The pressure is varied until the calculated density of VPb2Se2ClO8 (P2_1) comes within 0.03 g/cm³ of 5.90 g/cm³. All runs use PET-OMat-S in UPET 0.3.1. Calculations can be carried out only at the following settings: 0, 2, 4 and 6 GPa.

The initial run is made at 0 GPa and gives 5.62 g/cm³.

At this stage the result was too low. It is known that pressure raises the density. Accordingly, the search moved to 4 GPa, where the calculated value was 6.13 g/cm³.

A straight line through the last two runs reaches the target at about 2.2 GPa. The nearest available setting, 2 GPa, gives 5.92 g/cm³.

As this is within the tolerance of the target value, no further runs were made. The search required three runs.

All calculations described above are summarized below in chronological order.

| pressure (GPa) | density (g/cm³) |
|---|---|
| 0 | 5.62 |
| 4 | 6.13 |
| 2 | 5.92 |